The task is to find, among 9 crystals of space group P-6m2, a crystal with a maximum zone-centre phonon frequency without LO shift of 725.41 cm⁻¹, within 5.00 cm⁻¹. Each candidate is calculated in turn with PBE+D3(BJ) in SIESTA.

Here is the bulk modulus of each candidate, as found in earlier calculations.

```
candidate	bulk modulus (GPa)
Na6BiAs	21.61
KPb2PCl2	34.17
KSr2AsBr2	26.85
Cs3BrCl2	14.09
Na6BiSb	20.92
AlGaIn2O6	172.54
Rb3BrCl2	16.04
Ga2TeSe	33.63
KSr2AsCl2	28.81
```

For crystals of space group P-6m2, earlier results suggest a simple guide: a higher bulk modulus usually comes with a higher maximum zone-centre phonon frequency without LO shift.

We start with Cs3BrCl2, whose maximum zone-centre phonon frequency without LO shift comes out as 150.39 cm⁻¹.

The value falls short, so we look for a higher bulk modulus. AlGaIn2O6 has 172.54 GPa and gives 726.62 cm⁻¹.

With this result within the tolerance, we have found our crystal after two runs in total.